Exercise: find the pressure for which the mean nearest-neighbour distance of CsPbHCO3 (P-6m2) equals 1.8628 Å to within 0.0030 Å. We use PET-OMat-S, as implemented in UPET. The allowed settings are 0, 1.5, 3 and 4.5 GPa, and no others.

We begin at 0 GPa. The result is 1.8879 Å. We have a value that is too high. It is known that pressure usually brings the atoms closer together. That points the search toward 3 GPa. With 3 GPa we obtain 1.8461 Å. A linear estimate from the last two runs gives about 1.8 GPa. The nearest setting we can use is 1.5 GPa. There the value is 1.8645 Å. The value matches the target within the tolerance. The search is complete after three runs.